The task: find one of 13 crystals of space group R3m whose mean nearest-neighbour distance is 2.1437 Å, within 0.0300 Å. We calculate candidates one by one with PET-OMAD-S in UPET.

The mean atomic mass needs no new calculation. The table shows it for each candidate.

<table>
<tr><th>candidate</th><th>mean atomic mass (u)</th></tr>
<tr><td>AlCu2Ag2</td><td>74.0</td></tr>
<tr><td>ZrSi6Ge3C4</td><td>37.5</td></tr>
<tr><td>AlGa4As4N</td><td>62.0</td></tr>
<tr><td>Li3NbTe3S</td><td>66.1</td></tr>
<tr><td>HfNbSiC</td><td>77.9</td></tr>
<tr><td>Ge4TeSe3</td><td>81.9</td></tr>
<tr><td>AgAuSn</td><td>141.2</td></tr>
<tr><td>LiAlPCl</td><td>25.1</td></tr>
<tr><td>TlBAsP</td><td>80.3</td></tr>
<tr><td>Ti3VWC5</td><td>43.8</td></tr>
<tr><td>SnPb3Se4</td><td>132.0</td></tr>
<tr><td>Mg4TeSeS2</td><td>46.0</td></tr>
<tr><td>Pb5Te2Se2S</td><td>148.1</td></tr>
</table>

For crystals of space group R3m, earlier results link the two properties: when the mean atomic mass is higher, the mean nearest-neighbour distance is mostly larger. We choose candidates with this in mind.

First we calculate AgAuSn. We get 2.8271 Å.

Above the target. Next comes AlGa4As4N, with a lower mean atomic mass of 62.0 u. It gives 2.2898 Å.

The linear estimate gives a mean atomic mass of about 40.5 u. Of the crystals left, ZrSi6Ge3C4 lies nearest, at 37.5 u. We get 2.0622 Å.

Fit a straight line to the last two results. The target sits at a mean atomic mass of about 46.3 u. Mg4TeSeS2, with 46.0 u, is the best match left and yields 2.5133 Å.

We draw a straight line through the last two points. It predicts the target near a mean atomic mass of 39.0 u. The closest remaining candidate is Ti3VWC5 (43.8 u). Its result is 2.1225 Å.

Target met: Ti3VWC5 yields 2.1225 Å. This takes five runs.